We search 12 crystals that contain aluminium for a formation energy of −0.59 eV/atom within 0.10 eV/atom, running r2SCAN in the unnamed plane-wave code for one candidate after another. Known values of volume per atom from earlier calculations are collected here for all candidates.

| candidate | volume per atom (Å³) |
|---|---|
| Ba10Al10InSn (Pmm2) | 32.9 |
| Al5SbAsP3 (R3m) | 22.6 |
| AlGa3In2Sb6 (P31m) | 31.0 |
| LaAlO3 (cubic perovskite) | 10.9 |
| ScAl2InO6 (P-3m1) | 10.6 |
| AlCuAg (half-Heusler) | 16.8 |
| AlIn2N3 (C2/m) | 11.4 |
| Al4GaIn7N12 (P3m1) | 13.4 |
| Al3Ir2 (P-3m1) | 15.5 |
| Ti4AlRu5 (P4/mmm) | 14.2 |
| TaAl6Cu (P4/mmm) | 15.2 |
| ScAl2GaSb4 (P4/mmm) | 24.3 |

Among crystals that contain aluminium, a larger volume per atom has mostly gone with a higher formation energy in earlier results. The search uses this to pick candidates. Starting with AlGa3In2Sb6, we obtain a formation energy of −0.22 eV/atom. Since the value is too high, we choose ScAl2GaSb4, whose volume per atom is smaller at 24.3 Å³. The result is −0.19 eV/atom. Contrary to the rule of thumb, ScAl2GaSb4 moved the result away from the target. The volume per atom alone does not decide. Since the value is too high, we choose Al5SbAsP3, whose volume per atom is smaller at 22.6 Å³. The result is −0.57 eV/atom. With this result, the sought crystal is found and the search is complete.